Calculations with r2SCAN+D3(BJ) in VASP are used to search 14 crystals that contain selenium. The target is a Young's modulus of 39.4 GPa, with a tolerance of 2.0 GPa. One candidate is calculated at a time.

Earlier calculations give the formation energy for every candidate. The following table lists them.

```
candidate         formation energy (eV/atom)
Hg4SeS3 (Pm)                          -0.230
In4TeSeS2 (P3m1)                      -0.619
Sb2Te2Se (Cm)                         -0.174
CdSe (P6_3/mmc)                       -0.634
Sr4Se3S (Pm-3m)                       -2.434
AlInSe2 (Cm)                          -0.761
Al4TeSeS2 (P3m1)                      -0.775
Al4TeSe2S (P3m1)                      -0.730
In2TeSe (R3m)                         -0.536
W3SeS5 (Cm)                           -0.918
TiSe2 (P6_3/mmc)                      -1.168
In2TeSe (P6_3mc)                      -0.537
CdSe (NiAs type)                      -0.622
Sb2TeSe2 (C2/m)                       -0.239
```

Among crystals that contain selenium, a higher formation energy mostly goes with a lower Young's modulus. We use this to guide the search. The search starts with Al4TeSe2S, which gives 46.4 GPa. The value is too high. A higher formation energy is called for, so In2TeSe (R3m) comes next (-0.536 eV/atom). The result is 35.0 GPa. A straight line through the two latest results suggests a formation energy of about -0.611 eV/atom. Since In4TeSeS2 lies nearest, at -0.619 eV/atom, it is calculated next. The value is 39.0 GPa. With this result the target is met. The search ends here.